Which of 16 crystals of space group Im-3m has a Debye temperature of 167.2 K, within 20.0 K? The Debye temperature is calculated for one candidate at a time with r2SCAN in the unnamed code. Previous calculations supply the volume per atom for all candidates. They are listed below.

\begin{tabular}{lr}
\hline
candidate & volume per atom (Å³) \\
\hline
Nb3W5 & 16.6 \\
Y4InCu3 & 22.6 \\
YSc3Cu4 & 17.9 \\
Th4As3P & 23.9 \\
Sc4AlRu3 & 17.0 \\
W3MoO12 & 13.7 \\
La4Mg3Zn & 30.0 \\
Al4RhRu3 & 13.2 \\
Li4MgHg3 & 17.9 \\
Sc4Al3Ru & 18.4 \\
AlGa3Co4 & 11.4 \\
Al3GaCo4 & 11.3 \\
WMo3O12 & 13.6 \\
TaW7 & 16.1 \\
Al4NiRu3 & 12.9 \\
K4I3Cl & 36.8 \\
\hline
\end{tabular}

Among crystals of space group Im-3m, a larger volume per atom has in earlier results mostly gone together with a lower Debye temperature. The search draws on this tendency. A first calculation for Nb3W5 gives a Debye temperature of 341.8 K. The value lies above the target. A larger volume per atom is called for, and Th4As3P, at 23.9 Å³, gives 219.5 K. The straight line through the previous two results points to a volume per atom of about 27.0 Å³. The nearest candidate left is La4Mg3Zn, whose volume per atom is 30.0 Å³. The result is 228.9 K. The result for La4Mg3Zn moved away from the target, against the rule of thumb. The volume per atom is evidently not all that counts. The search continues. Since the value is too high, the next candidate should have a larger volume per atom. For K4I3Cl (36.8 Å³), the result is 155.8 K. The tolerance is satisfied. The search ends with this crystal.